### A target longitudinal speed of sound among crystals of space group Cmmm

We search 9 crystals of space group Cmmm for a longitudinal speed of sound of 6.57 km/s, within 0.05 km/s. Candidates are calculated one by one with SevenNet-l3i5 in SevenNet 0.13.0.

Earlier calculations give the mean nearest-neighbour distance of each candidate:

| candidate | mean nearest-neighbour distance (Å) |
|---|---|
| HfTeO4 | 2.118 |
| TaIrO4 | 2.013 |
| Al6CoNi3Ru2 | 2.515 |
| ZrTeO4 | 2.146 |
| Mg2ZnSnO4 | 2.212 |
| ZrHf2SnO8 | 2.098 |
| Mn2GaB2 | 2.022 |
| TiTeO4 | 2.021 |
| AgMo3 | 2.714 |

For crystals of space group Cmmm, earlier results show that a larger mean nearest-neighbour distance mostly goes with a lower longitudinal speed of sound. This guides the choice.

The first candidate is HfTeO4. Its longitudinal speed of sound comes out as 5.78 km/s.

The result falls short of the target, so a smaller mean nearest-neighbour distance is needed. TiTeO4 has 2.021 Å and gives 6.99 km/s.

A straight line through the last two results puts the target at a mean nearest-neighbour distance of about 2.055 Å. The closest remaining candidate is Mn2GaB2, at 2.022 Å. It gives 7.23 km/s.

The rule of thumb failed for Mn2GaB2. Its result is further from the target, so mean nearest-neighbour distance is not the whole story. The search continues. We need to come down, so we choose ZrHf2SnO8, whose mean nearest-neighbour distance is larger, at 2.098 Å. This gives 6.53 km/s.

The target was 6.57 km/s, and this crystal meets it. We stop after four runs.